The task is to find the share of Ti replaced by Zr at which the lattice parameter b of TiSi (Cmmm) reaches 4.122 Å, within 0.006 Å. Each run is an LDA calculation in VASP 6.6.1. Calculations can be performed at 0, 6.25, 12.5 and 25 % only.

At 25 %, the first run yields 4.227 Å. With the first run at an end of the range and its value too high, only one direction is left to explore. The workflow continues with 12.5 %: 4.158 Å. A straight line through the last two runs reaches the target at about 6.0 %. The nearest available setting is 6.25 %, which gives 4.125 Å. The target of 4.122 Å is met within the tolerance after three runs.